The task is to find the biaxial strain in the (0001) plane that brings the mean nearest-neighbour distance of Zn7Se3S4 (R3m) to 2.382 Å, within 0.001 Å. Each run is a calculation with Stillinger-Weber in LAMMPS. Only the settings -0.75, 0, +0.75 and +1.5 % are available for the calculations.

A first calculation at 0 % yields 2.375 Å. We have a value that is too low. It is known that stretching a crystal usually moves its atoms apart. That points the search toward +0.75 %. With +0.75 % we obtain 2.378 Å. A straight line through the last two runs reaches the target at about +1.75 %. The nearest available setting is +1.5 %. It gives 2.382 Å. The result agrees with the target 2.382 Å within the tolerance. We stop after three runs.